The task: among 10 crystals that contain tantalum, find one with a maximum zone-centre phonon frequency without LO shift of 796.5 cm⁻¹, within 20.0 cm⁻¹. Each candidate takes a PBE calculation in CP2K 2026.2, run one after another. Here is the mean nearest-neighbour distance of each candidate, as found in earlier calculations.

| candidate | structure | mean nearest-neighbour distance (Å) |
|---|---|---|
| ZrTaAl2 | P4/mmm | 2.90 |
| TaNiSi | half-Heusler | 2.45 |
| ScTaMo2 | P2/m | 2.77 |
| TiTaRu2 | P4/mmm | 2.70 |
| TaW2Mo | Pmmm | 2.76 |
| YTaO4 | P-4m2 | 2.10 |
| TaWSi2 | P4/mmm | 2.53 |
| Ta2O5 | Cmmm | 1.93 |
| YTaC2 | R-3m | 2.31 |
| LuTaO4 | Cmmm | 2.02 |

Among crystals that contain tantalum, a larger mean nearest-neighbour distance mostly goes with a lower maximum zone-centre phonon frequency without LO shift, according to earlier results. This helps us choose. Candidate one is TiTaRu2, and its maximum zone-centre phonon frequency without LO shift is 257.9 cm⁻¹. That is too low, so the next crystal should have a smaller mean nearest-neighbour distance: Ta2O5, with 1.93 Å. It gives 829.6 cm⁻¹. Draw a straight line through the last two results: it reaches the target at a mean nearest-neighbour distance of about 1.97 Å. Among those left, LuTaO4 with 2.02 Å is nearest. Its result is 788.5 cm⁻¹. That matches 796.5 cm⁻¹ closely enough, and we have found our crystal.